Calculations with PBE+D3 in CP2K 2026.2, one candidate at a time, are to find which of 11 crystals that contain oxygen has a minimum direct gap of 5.74 eV within 0.20 eV. The calculations start from structures relaxed earlier with PBE.

For all candidates, the mean atomic mass is known in advance:

```
candidate   structure  mean atomic mass (u)
SiO2           I4/mmm                  20.0
SiO2           P3_221                  20.0
RbAu3O2         P-3m1                 118.1
CuBiSeO        P4/nmm                  91.9
AlBiO3           R-3c                  56.8
SnO2           P6_222                  50.2
Li16Sb2N8O        R-3                  17.9
AlGaIn2O6          Cm                  42.2
CdSnO3           Pnma                  55.8
Rb6AlGaO6          Cm                  50.4
NaLiCl2O8        Amm2                  19.1
```

For crystals that contain oxygen, earlier results show that a higher mean atomic mass mostly goes with a smaller minimum direct gap, and this guides the choice.

The first candidate is AlBiO3, with a minimum direct gap of 2.55 eV. The result is too low, which points to a lower mean atomic mass. The next candidate is therefore NaLiCl2O8, with a mean atomic mass of 19.1 u, and it gives 5.64 eV. This crystal matches the target, and the search ends here.